# Determination of the pressure at which GeSe (rock salt) attains a prescribed mean nearest-neighbour distance

For GeSe (rock salt), the pressure is sought at which the mean nearest-neighbour distance equals 2.8305 Å within a tolerance of 0.0020 Å. The calculations are done with PBE in Quantum ESPRESSO 7.5. A run may be performed at each of the settings 0, 1, 2 and 3 GPa, but at no other setting.

A first run is made at 2 GPa. It gives 2.7996 Å.

With the value too low, the choice of the next setting follows from physics: pressure usually brings the atoms closer together. The run at 0 GPa gives 2.8297 Å. This lies within the tolerance of the target value, and no further runs are needed.